Which of the 9 films that contain antimony has an ionisation energy of 7.2 eV? A result within 0.1 eV is accepted, and the ionisation energy is obtained for each candidate separately from PBE+D4 calculations in CP2K 2026.2. Prior to these calculations, each crystal structure was relaxed with PBEsol.

The following values of the band gap are available from earlier calculations.

```
candidate           crystal structure                     film  band gap (eV)
Sr4Sb2O(100)                   I4/mmm                    4.9 Å           0.86
Al3Ga2SbAs4(11-20)                R3m                    8.1 Å           0.90
Ga2InSb2As(11-20)                P3m1                    4.3 Å           1.15
AlGa3Sb4(010)                      Cm                    8.7 Å           0.62
Ga3In3SbAs5(100)                    –  12 Å, Sb at the surface           0.96
AlSb(110)                 zinc blende                    8.7 Å           0.73
CaSb2O6(11-20)                  P-31m                    5.3 Å           1.75
GaInSb2(11-20)                    R3m                    8.9 Å           0.67
In5Sb2As3(100)                  I-4m2                    8.9 Å           0.66
```

Earlier results for films that contain antimony show a tendency for a larger band gap to go with a higher ionisation energy, and this tendency guides the search. A first calculation is made for Al3Ga2SbAs4(11-20), giving 5.1 eV. The value lies below the target. A candidate with a larger band gap is therefore needed, and CaSb2O6(11-20), with 1.75 eV, is calculated, giving 7.2 eV. The crystal sought has thus been found, after two runs.